The in-plane stress of CuPd (CsCl type) should come to 1.4 GPa (tolerance 0.1 GPa). The biaxial strain in the (001) plane is varied, and each setting is calculated with MEAM in LAMMPS 22 Jul 2025. We can set up runs at -2.4, -1.2, +1.2 and +2.4 % and at no other setting.

At -1.2 % the result is -0.3 GPa. Current value too low. As more stretching needs more tensile stress, +2.4 % is the setting to try now. It gives 1.4 GPa. Target reached, and the search ends after two runs.